Goal: among 13 crystals of two elements, find one with a density of 3.006 g/cm³ within 0.200 g/cm³. The density is computed with PBE+D3 in SIESTA for one candidate after another.

The mean atomic mass is already known for every candidate and is listed below.

| candidate | structure | mean atomic mass (u) |
|---|---|---|
| NaF | rock salt | 21.0 |
| AlN | wurtzite | 20.5 |
| InSe | C2/m | 96.9 |
| Li3Sb | P6_3/mmc | 35.6 |
| SnC | zinc blende | 65.4 |
| TeSe | C2 | 103.3 |
| NaI | rock salt | 74.9 |
| ZnO | rock salt | 40.7 |
| BeS | zinc blende | 20.5 |
| SnO2 | rutile | 50.2 |
| AlP | zinc blende | 29.0 |
| Si3N4 | P6_3/m | 20.0 |
| SiO2 | C2 | 20.0 |

Earlier results for crystals of two elements show that those with a higher mean atomic mass mostly have a higher density. I used this to guide the choice.

For BeS, the first candidate, I get 2.415 g/cm³.

That is too low, so the next candidate should have a higher mean atomic mass. I chose AlP, whose mean atomic mass is 29.0 u. It gives 2.314 g/cm³.

Contrary to the rule, AlP ends up further from the target. Mean atomic mass does not decide everything, and the search goes on. Since the result is below the target, I picked a crystal with a higher mean atomic mass: ZnO, at 40.7 u. It gives 6.848 g/cm³.

A linear estimate from the last two results points to a mean atomic mass near 30.8 u. The closest remaining crystal is Li3Sb, at 35.6 u, which gives 3.115 g/cm³.

This crystal meets the criterion, so I stopped after four runs.